I look among 13 crystals that contain magnesium for one with a density of 3.116 g/cm³, to within 0.100 g/cm³. Each candidate is calculated in turn with PBE+D3(BJ) in CP2K.

For all candidates the mean atomic mass is known beforehand, as listed here:

| candidate | structure | mean atomic mass (u) |
|---|---|---|
| NaMgF3 | cubic perovskite | 20.9 |
| Mg4SO3 | Pm-3m | 22.2 |
| MgS2 | R-3m | 29.5 |
| MgZnO2 | Pmn2_1 | 30.4 |
| MgB2H8 | P-3m1 | 4.9 |
| Mg2SnS3 | Immm | 43.9 |
| CsRbMg2Cl6 | P-6m2 | 48.0 |
| Mg2P2O7 | C2/m | 20.2 |
| MgInS2I | P2/m | 66.0 |
| MgZnO2 | Pmma | 30.4 |
| MgZnCd2Sn4O12 | R3 | 49.1 |
| MgInTe2I | P2/m | 104.2 |
| MgH2O2 | P-3m1 | 11.7 |

For crystals that contain magnesium, earlier results suggest that the density is mostly higher where the mean atomic mass is higher. I pick candidates on that basis.

Run 1 is MgZnO2 (Pmn2_1), giving 4.148 g/cm³.

The result is too high. Next is MgH2O2, with a mean atomic mass of 11.7 u, which is lower. It gives 2.385 g/cm³.

Taking the last two results as a straight line, the target lies at a mean atomic mass near 19.5 u, so I calculate Mg2P2O7 (20.2 u) next: 3.068 g/cm³.

This is the crystal I was looking for, and the search ends after three runs.